At which strain along [010] under uniaxial stress does the density of HfTi3O8 (C2/m) reach 5.64 g/cm³, within 0.01 g/cm³? We answer this with calculations using PET-MAD-S 1.6 in UPET 0.3.1. We can only run the calculations at the following settings: -3, -1.5, 0, +1.5 and +3 %. Values in between are not available.

The calculation at 0 % comes first and gives 5.70 g/cm³. So far the value is too high. Here some physics helps: stretching a crystal usually lowers its density. Following that, we try +3 % and get 5.64 g/cm³. We have hit the target of 5.64 g/cm³ closely enough, so no more runs are needed. In total the search took two runs.